Using VASP with TPSS, several runs were made to find the biaxial strain in its plane at which WMoS4 (single layer) has an electron affinity of 4.05 eV, allowing a difference of 0.02 eV. The crystal structures used here had been relaxed beforehand with a different method, PBE. It should be kept in mind that runs are possible only at -1.5, -0.75, 0, +0.75 and +1.5 %.

The search starts at 0 %, where the result is 4.16 eV. So far the value is too high, and one run cannot tell which way to go. The second run, at +1.5 %, gives 4.39 eV. Following a straight line through the last two points, the target should be reached at about -0.72 %. At -0.75 %, the closest setting available, the result is 4.05 eV. This result is close enough to the target of 4.05 eV, and the search stops after three runs.